Among 14 films that contain silicon, one is sought whose work function equals 5.010 eV to within 0.050 eV. Calculations with PBE in Quantum ESPRESSO 7.5 are made for a single candidate at a time. The mean nearest-neighbour distance of each candidate is known from earlier calculations and is listed below.

```
candidate        crystal structure                    film  mean nearest-neighbour distance (Å)
NiSi2(111)                fluorite                  15.7 Å                                 2.34
TiPtSi2(100)                Pmn2_1                   5.4 Å                                 2.48
Ca4CdAgSi2(010)                  –  8 Å, Cd at the surface                                 2.85
CoNiSi4(101)                P4/mmm                   6.2 Å                                 2.29
SiGe2Pb3(11-20)               P3m1                   6.8 Å                                 2.71
PdSi(100)                     Pnma                   5.6 Å                                 2.42
Ti2SiGe(100)                  C2/m                  11.1 Å                                 2.63
ScZr3Si4(100)                 Imm2                   7.6 Å                                 2.57
Pt2Si3(0001)              P6_3/mmc                  18.1 Å                                 2.46
WSiGe(010)                    Cmcm                  12.1 Å                                 2.61
WMoSi4(010)                   Pmmn                   7.9 Å                                 2.55
ZrTiSi4(110)                  F222                   4.3 Å                                 2.48
Ti2SiC(100)                 P2_1/m                   4.7 Å                                 2.25
ZrHfCo4Si4(010)               C2/m                   3.7 Å                                 2.32
```

Among films that contain silicon, a larger mean nearest-neighbour distance has mostly gone with a smaller work function in earlier results. This trend is used to choose which candidate to try.

1. SiGe2Pb3(11-20) is taken first, and its work function is 4.167 eV.
2. This is too low, so a crystal with a smaller mean nearest-neighbour distance comes next: Pt2Si3(0001), whose mean nearest-neighbour distance is 2.46 Å. It gives 4.316 eV.
3. The result lies below the target. The next choice, CoNiSi4(101), has a smaller mean nearest-neighbour distance of 2.29 Å and gives 4.994 eV.

This meets the target of 5.010 eV to within tolerance, and the search among the crystals ends.